# Picking from crystals that contain germanium by degree of spin polarisation near the Fermi level

The aim is a crystal with a degree of spin polarisation near the Fermi level of 92 %, within 3 %, chosen from 10 crystals that contain germanium. Candidates are calculated one by one with LDA in VASP.

The table below lists the volume per atom of every candidate, taken from earlier calculations.

```
candidate           volume per atom (Å³)
PrAlGe (I4_1md)                    20.97
CoNiGe2 (P4/mmm)                   11.86
Co2SiGe (P4/mmm)                   10.92
Mn6ZnGeC2 (P4/mmm)                 10.34
Mn3Ge (Cu3Au type)                 11.27
SmAlGe (I4_1md)                    21.30
Fe3Ge2 (P-6m2)                     12.59
CrCo2Ge (Heusler)                  11.01
MnGeO4 (Cmmm)                       9.07
MnFeGe (P6_3/mmc)                  11.37
```

Among crystals that contain germanium, a larger volume per atom has mostly gone with a higher degree of spin polarisation near the Fermi level in earlier results, so I let that steer the search.

For Co2SiGe, the first candidate, I find 36 %.

The result is too low. The next candidate should have a larger volume per atom, so I take PrAlGe, with 20.97 Å³, and obtain 91 %.

The result lies within the tolerance of the target, which makes this the crystal I wanted.